Which of the 10 crystals of space group Pm reaches a density of 4.94 g/cm³, within 0.20 g/cm³, follows from calculations with MACE-MPA-0 in MACE, run for one candidate at a time.

The candidates and their known mean atomic masses are as follows.

<table>
<tr><th>candidate</th><th>mean atomic mass (u)</th></tr>
<tr><td>Pd3RuSi2Ge2</td><td>77.7</td></tr>
<tr><td>Ni4CuAg7Sn4</td><td>95.5</td></tr>
<tr><td>Al4Ga4As5N3</td><td>50.2</td></tr>
<tr><td>LiAl2FeNi2</td><td>39.0</td></tr>
<tr><td>W3MoSi6Ge2</td><td>80.1</td></tr>
<tr><td>Al4Ga4Sb3As5</td><td>70.4</td></tr>
<tr><td>BaTiO3</td><td>46.6</td></tr>
<tr><td>Ti4Ni3PdSi4</td><td>48.9</td></tr>
<tr><td>GaInB2N4</td><td>32.8</td></tr>
<tr><td>Ni3PdB2</td><td>50.7</td></tr>
</table>

The search relies on a trend from earlier results for crystals of space group Pm: where the mean atomic mass is higher, the density is mostly higher as well. Starting with Pd3RuSi2Ge2, the search obtains 8.46 g/cm³. That is too high, so the next candidate has a lower mean atomic mass: BaTiO3, with a mean atomic mass of 46.6 u. It gives 5.74 g/cm³. The last two results, joined by a straight line, point to a mean atomic mass of about 37.5 u. LiAl2FeNi2 (39.0 u) lies nearest and gives 5.42 g/cm³. Too high. A candidate with a lower mean atomic mass follows, namely GaInB2N4 at 32.8 u, and yields 4.98 g/cm³. This crystal is the one the search looks for, so the search stops here.